**Finding the share of Ge replaced by Si that gives Ge (diamond) a set lattice parameter a**

LAMMPS calculations with Tersoff guide the search. The target is a lattice parameter a of 5.6613 Å for Ge (diamond), within 0.0100 Å. We vary the share of Ge replaced by Si. We can run the calculation only at 0, 37.5, 62.5, 87.5 and 100 %.

The search starts at 62.5 %, with a result of 5.5138 Å. The value is too low. One run does not show which way to go, so we try 100 %. It gives 5.4320 Å.

The last step goes the wrong way. We turn to 37.5 %, on the other side. It gives 5.5699 Å. The last step goes the right way but not far enough. We move on to 0 %. It gives 5.6568 Å. That is close enough to 5.6613 Å, and we stop here after four runs.

The table lists every run above in the order it was made.

| share replaced (%) | a (Å) |
|---|---|
| 62.5 | 5.5138 |
| 100 | 5.4320 |
| 37.5 | 5.5699 |
| 0 | 5.6568 |